For NaBr (rock salt), we seek the share of Na replaced by Li at which the transverse speed of sound comes to 2.085 km/s within 0.020 km/s, using PBEsol calculations in VASP. Calculations are available only at 0, 25, 50, 75 and 100 %, so the answer must be chosen from these settings.

The first run, at 25 %, gives 1.994 km/s. This is too low, and one run does not show which way to go, so a second run follows at 0 %. It gives 1.928 km/s.

A linear estimate from the last two results puts the target at about 59 %, so the run is made at 50 %, the closest setting available, and gives 2.076 km/s. This agrees with the target of 2.085 km/s within the tolerance, so the search ends after three runs.